## Screening of crystals that contain tungsten for a given longitudinal speed of sound

Objective: a longitudinal speed of sound of 4.259 km/s ± 0.090 km/s among 13 crystals that contain tungsten. Method: SevenNet-l3i5 in SevenNet, one candidate per run.

For each candidate, the mean nearest-neighbour distance from earlier calculations is as follows.

```
candidate    structure  mean nearest-neighbour distance (Å)
Ta2IrW         Heusler                                 2.78
TaWMo2           F-43m                                 2.78
W6P5N            P-62m                                 2.35
AlW2Mo2S8         Imm2                                 2.33
TaFe2W         Heusler                                 2.63
Ti3WO8            C222                                 1.96
WSe3O12            R-3                                 1.84
VWCN              P3m1                                 2.13
W2Mo5             C2/m                                 2.73
AlW3MoS8           R3m                                 2.34
TaWMo2As2P2       Pmm2                                 2.49
TiTaWC3           Imm2                                 2.19
TaWGe             I4mm                                 2.73
```

Earlier results for crystals that contain tungsten show that those with a larger mean nearest-neighbour distance mostly have a lower longitudinal speed of sound. This guides the choice of candidates. First candidate: Ti3WO8. Calculated longitudinal speed of sound: 6.362 km/s. Above target. The next candidate, TaFe2W, has a larger mean nearest-neighbour distance of 2.63 Å and returns 4.303 km/s. The search ends here with this crystal. Total: two runs.